This entry tracks the search for the biaxial strain in the (0001) plane that brings the density of SiPb3S8 (R-3m) to 5.34 g/cm³, within 0.01 g/cm³, using LDA calculations in Quantum ESPRESSO. Runs exist for -0.8, 0, +0.8 and +1.6 % and for no other settings.

Starting at 0 %, we get 5.40 g/cm³. So far the result is too high. We know that stretching a crystal usually lowers its density, so the search moves to +1.6 %. That run gives 5.28 g/cm³. Drawing a straight line through the last two results puts the target near +0.80 %. The nearest setting we can use is +0.8 %, with a result of 5.34 g/cm³. This lands within the tolerance around the target of 5.34 g/cm³, so no further runs are needed.

The table below lists every run from the text above, from first to last.

<table>
<tr><th>strain (%)</th><th>density (g/cm³)</th></tr>
<tr><td>0</td><td>5.40</td></tr>
<tr><td>1.6</td><td>5.28</td></tr>
<tr><td>0.8</td><td>5.34</td></tr>
</table>